Finding the biaxial strain in the (010) plane at which FeB (Pnma) reaches a target in-plane stress

To find the biaxial strain in the (010) plane that brings the in-plane stress of FeB (Pnma) to -6.097 GPa (tolerance 0.700 GPa), we ran a series of PBEsol calculations in VASP 6.6.1. Only the settings -2, -1, +1 and +2 % are accessible in the present set of runs.

We started at -1 %, which gives -3.474 GPa.

At this stage the result was too high. It is known that more stretching needs more tensile stress, so -2 % was chosen next, giving -6.134 GPa.

The result agrees with the target of -6.097 GPa within the tolerance, so the search stopped here.